Exercise: setting the minimum direct gap of Sr2HfTiO6 (Fm-3m) by changing the biaxial strain in the (001) plane

In this exercise, we look for the biaxial strain in the (001) plane at which Sr2HfTiO6 (Fm-3m) has a minimum direct gap of 2.43 eV, to within 0.01 eV. The calculations use PBEsol in VASP. The settings you can choose from are 0, +0.8, +1.6 and +2.4 %, and nothing in between can be run.

The first run, at 0 %, gives 2.49 eV. Our first run sat at the end of the range of settings, and its value came out too high. Only settings on one side remain, so we try +1.6 % next, which gives 2.38 eV. Fitting a straight line through the last two runs gives about +0.87 % for the target. The next run is therefore at +0.8 %, the nearest available setting, and gives 2.43 eV. The result is within the tolerance, and the search is finished after three runs.